Which of 11 films that contain tellurium has an electron affinity of 4.38 eV, within 0.08 eV? We calculate the electron affinity for one candidate at a time with LDA in SIESTA 5.4.2. From earlier calculations, the band gap of every candidate is already known:

```json
[
  {"candidate": "ZnHg2Te2Se(100)", "crystal structure": "Imm2", "film": "6.6 Å", "band gap (eV)": 1.0},
  {"candidate": "CaPbTeS(11-20)", "crystal structure": "–", "film": "9 Å, S at the surface", "band gap (eV)": 1.4},
  {"candidate": "Ge2SnTe3(11-20)", "crystal structure": "–", "film": "13 Å, Sn at the surface", "band gap (eV)": 0.2},
  {"candidate": "CaPbTe2(11-20)", "crystal structure": "–", "film": "9 Å, Te at the surface", "band gap (eV)": 1.4},
  {"candidate": "BaSrTe2(110)", "crystal structure": "–", "film": "9 Å, Ba at the surface", "band gap (eV)": 1.9},
  {"candidate": "InCuTe2(110)", "crystal structure": "I-42d", "film": "8.7 Å", "band gap (eV)": 0.8},
  {"candidate": "MgCdTe2(11-20)", "crystal structure": "P3m1", "film": "11.4 Å", "band gap (eV)": 2.0},
  {"candidate": "SrZnTe2(110)", "crystal structure": "–", "film": "9 Å, Zn at the surface", "band gap (eV)": 0.2},
  {"candidate": "CaPbTeSe(11-20)", "crystal structure": "–", "film": "9 Å, Se at the surface", "band gap (eV)": 1.5},
  {"candidate": "SrTe(110)", "crystal structure": "–", "film": "9 Å, Sr at the surface", "band gap (eV)": 2.0},
  {"candidate": "Bi3SbTe4S2(010)", "crystal structure": "Cm", "film": "8.5 Å", "band gap (eV)": 0.4}
]
```

The choice follows a trend in earlier results for films that contain tellurium: where the band gap is larger, the electron affinity is mostly smaller.

We start with CaPbTeSe(11-20), which gives 3.23 eV. This is too low, so the next candidate has a smaller band gap: ZnHg2Te2Se(100), at 1.0 eV. It gives 4.25 eV. From a straight line through the two latest points, the target lies at a band gap of about 0.9 eV. Among the rest, InCuTe2(110) with 0.8 eV is closest. It returns 4.04 eV. For InCuTe2(110), the rule of thumb fails: the result moves away from the target. The band gap is therefore only a rough guide, and we keep searching. To bring the result up toward the target, we choose a smaller band gap: Bi3SbTe4S2(010) with 0.4 eV, giving 4.37 eV. This crystal is the one the search looks for, so the search ends here.